This search looks for the biaxial strain in the (0001) plane at which Mg3Te2Se (P3m1) has a volume per atom of 30.565 Å³, within 0.040 Å³. Each run uses r2SCAN+D4 in VASP. Runs are available only at -1, -0.5, 0, +0.5 and +1 %.

The search starts at 0 %. The result is 30.733 Å³. So far the result is too high. Because stretching a crystal usually gives it more volume, the search moved to −1 %. That run gave 30.355 Å³. A straight line through the last two runs reaches the target at about −0.44 %. The nearest available setting is −0.5 %. It gives 30.544 Å³. No further runs are needed. The tolerance is met.